The aim here is to find the pressure at which Cu3Pt (Cu3Au type) attains a density of 13.144 g/cm³, to within 0.020 g/cm³. The density is computed with revTPSS in VASP. It should be kept in mind that the calculations were restricted to 0, 2.5, 5 and 7.5 GPa.

Starting at 7.5 GPa, the result is 13.431 g/cm³. The current value is too high, and the physics offers a clear guide here: pressure raises the density. Following this, the search turns to 5 GPa, where the value is 13.287 g/cm³. A linear estimate from the last two results places the target near 2.5 GPa. We therefore run at 2.5 GPa, the closest available setting, and obtain 13.135 g/cm³. With the result now inside the tolerance, the search ends. It required three runs in all.